**Finding the biaxial strain in the (001) plane that gives LaYC2I2 (Cm) the wanted density**

At which biaxial strain in the (001) plane does the density of LaYC2I2 (Cm) reach 5.316 g/cm³, within 0.020 g/cm³? We answer this with PBE+D3(BJ) calculations in GPAW 26.7.0. The workflow accepts only 0, +1.2, +2.4 and +3.6 % as settings, so the answer has to come from this list.

We start at 0 % and get 5.441 g/cm³. So far the result is too high. We know that stretching a crystal usually lowers its density, so the next run uses +2.4 % and gives 5.272 g/cm³.

The runs at 0 % and +2.4 % enclose the target, so we pick +1.2 % between them and obtain 5.356 g/cm³. Our runs at +1.2 % and +2.4 % enclose 5.316 g/cm³, but both miss it by more than the tolerance, and no setting lies between them. We therefore report +1.2 % as the closest, with 5.356 g/cm³. A linear estimate places 5.316 g/cm³ at about +1.8 %.